This section determines the pressure at which the volume per atom of YScInN3 (C2/m) reaches 12.438 Å³, within 0.050 Å³, using PBEsol calculations in Quantum ESPRESSO. Runs can be carried out at 0, 4, 8, 12 and 16 GPa, and at no other setting.

A first calculation at 0 GPa yields 12.726 Å³. It is known that pressure lowers the volume per atom. As the result so far is too high, the search moves to 8 GPa, where the value is 12.223 Å³. Following a straight line through the two latest results leads to about 4.6 GPa. The nearest setting, 4 GPa, produces 12.463 Å³. This is within the tolerance, and the search ends after three runs.

All runs described above appear in the table below, in the order of their execution.

| pressure (GPa) | volume per atom (Å³) |
|---|---|
| 0 | 12.726 |
| 8 | 12.223 |
| 4 | 12.463 |